At which strain along [100] under uniaxial stress does the volume per atom of ZnHg2Te3 (Imm2) reach 34.42 Å³, within 0.02 Å³? MACE-MPA-0 calculations in MACE 0.3.16 answer this. The available settings are -2.25, -1.5, -0.75 and 0 %, and no others.

Starting point: 0 %, giving 34.47 Å³. The current result is too high. Because stretching a crystal usually gives it more volume, the step goes to −1.5 %. It gives 34.25 Å³. With the target bracketed by −1.5 % and 0 %, the next setting is −0.75 %, which gives 34.36 Å³. Between the neighbouring settings −0.75 % and 0 % the result passes 34.42 Å³, yet both miss the tolerance. The nearer is 0 % at 34.47 Å³, and interpolating between them gives roughly −0.34 %.